Which of 10 crystals that contain calcium has a formation energy of -2.4037 eV/atom within 0.1000 eV/atom? Candidates are calculated one after the other with PBE in VASP.

Values of volume per atom for each candidate, from earlier calculations, are listed below.

| candidate | structure | volume per atom (Å³) |
|---|---|---|
| Ca4SnBi | P4mm | 33.74 |
| Ca2TaBiO6 | I4/m | 14.46 |
| CaMgWMoO8 | I-4 | 12.42 |
| BaCaTi4Pb2O12 | Amm2 | 13.79 |
| Ca2Cd3Si | R-3m | 24.11 |
| Ca2Al6Ga6Ni5 | R-3m | 15.78 |
| CaFeP | P-6m2 | 18.40 |
| Ca3Fe3Sb4 | Fdd2 | 23.90 |
| Ca2ZrSnO6 | Amm2 | 14.89 |
| CaCr4Au | P2_1/m | 16.38 |

Earlier results show that formation energies of crystals that contain calcium mostly rise with their volumes per atom. The choice of candidates follows this.

Starting with Ca2Cd3Si, the result is -0.2418 eV/atom. Above target. Next is CaMgWMoO8, with a smaller volume per atom (12.42 Å³). Result: -2.4343 eV/atom. This crystal is the one sought, and the search ends.